### Crystals of two elements: selection by density of states at the Fermi level

Search across 8 crystals of two elements. Target density of states at the Fermi level: 0.78 states/eV per atom ± 0.02 states/eV per atom. Each candidate is run with LDA in the unnamed code.

Earlier calculations supply mean nearest-neighbour distance for all candidates, listed below.

```json
[
  {"candidate": "VC", "structure": "P6_3/mmc", "mean nearest-neighbour distance (Å)": 1.9631},
  {"candidate": "GeSn", "structure": "NiAs type", "mean nearest-neighbour distance (Å)": 2.8487},
  {"candidate": "MgAl7", "structure": "R-3m", "mean nearest-neighbour distance (Å)": 2.8057},
  {"candidate": "VSi", "structure": "rock salt", "mean nearest-neighbour distance (Å)": 2.3955},
  {"candidate": "VO", "structure": "rock salt", "mean nearest-neighbour distance (Å)": 2.0422},
  {"candidate": "Mg3Al4", "structure": "C2/m", "mean nearest-neighbour distance (Å)": 2.9038},
  {"candidate": "Al7In", "structure": "R-3m", "mean nearest-neighbour distance (Å)": 2.8091},
  {"candidate": "VN", "structure": "rock salt", "mean nearest-neighbour distance (Å)": 2.0210}
]
```

Earlier results on crystals of two elements show a trend: where mean nearest-neighbour distance is larger, density of states at the Fermi level is mostly lower. Candidates are chosen with this in mind.

First candidate: MgAl7. Density of states at the Fermi level: 0.39 states/eV per atom. This lies below the target. A crystal with a smaller mean nearest-neighbour distance is tried next: VO, at 2.0422 Å. The result is 1.08 states/eV per atom. The last two points, joined by a straight line, reach the target at mean nearest-neighbour distance ≈ 2.3742 Å. Next VSi (2.3955 Å): 0.96 states/eV per atom. After three runs, the search stops here. The trend in the results and the search rule place the wanted mean nearest-neighbour distance between 2.3955 Å and 2.8057 Å, and no untried crystal has a value there. The nearest was VSi's, at 0.96 states/eV per atom.